The task is to find which of 11 films with (10-10) faces has an electron affinity of 3.71 eV, within 0.10 eV. We calculate the electron affinity one candidate at a time with PBE0@PBE in GPAW. The crystal structures come from an earlier relaxation with PBEsol.

The following table gives the band gap of the candidates, taken from earlier calculations.

| candidate | crystal structure | film | band gap (eV) |
|---|---|---|---|
| BaCl2(10-10) | P-62m | 6.9 Å | 7.474 |
| ZnTe(10-10) | wurtzite | 11.1 Å | 3.269 |
| AlGa2N3(10-10) | – | 8 Å, Al at the surface | 3.738 |
| CdSe(10-10) | – | 15 Å, Se at the surface | 2.475 |
| Sr2MgH6(10-10) | P-3m1 | 4.7 Å | 2.644 |
| SnO2(10-10) | P3_121 | 10.6 Å | 3.571 |
| Ga2SbAs(10-10) | – | 8 Å, As at the surface | 1.928 |
| CdPbS2(10-10) | R-3m | 6.9 Å | 2.547 |
| Ga2SbP(10-10) | – | 8 Å, P at the surface | 1.903 |
| Ca2PbF6(10-10) | P-3m1 | 13.7 Å | 6.787 |
| Ga2InN3(10-10) | – | 8 Å, In at the surface | 1.932 |

The choice draws on earlier results for films with (10-10) faces: where the band gap is larger, the electron affinity is mostly smaller.

Starting with CdSe(10-10), we obtain 4.13 eV.

That is too high, so the next candidate has a larger band gap: Sr2MgH6(10-10), at 2.644 eV. It gives 0.82 eV.

Below target. Next comes CdPbS2(10-10), with a smaller band gap (2.547 eV), and the result is 3.72 eV.

This crystal satisfies the target of 3.71 eV within the tolerance, and the search closes after three runs.